The search covers 9 crystals of space group P-43m that contain sulfur and seeks a formation energy of -0.217 eV/atom, within 0.020 eV/atom, using LDA in GPAW 26.7.0 for one candidate after another. Earlier calculations give the mean nearest-neighbour distance of each candidate, as the following table lists.

```
candidate  mean nearest-neighbour distance (Å)
Hg4Te3S                                   2.65
TaCu3S4                                   2.30
NbCu3S4                                   2.30
TaAu3S4                                   2.39
Hg4SeS3                                   2.54
Hg4TeS3                                   2.57
NbAg3S4                                   2.38
VCu3S4                                    2.21
Hg4Se3S                                   2.57
```

Among crystals of space group P-43m that contain sulfur, a larger mean nearest-neighbour distance mostly goes with a higher formation energy, according to earlier results. The search uses this to choose candidates.

The search starts with NbCu3S4, whose formation energy comes out at -0.698 eV/atom.

The value is too low, so Hg4Te3S, with a larger mean nearest-neighbour distance of 2.65 Å, comes next and gives -0.173 eV/atom.

The value is too high, so Hg4TeS3, with a smaller mean nearest-neighbour distance of 2.57 Å, comes next and gives -0.231 eV/atom.

With this match, the search concludes after three runs.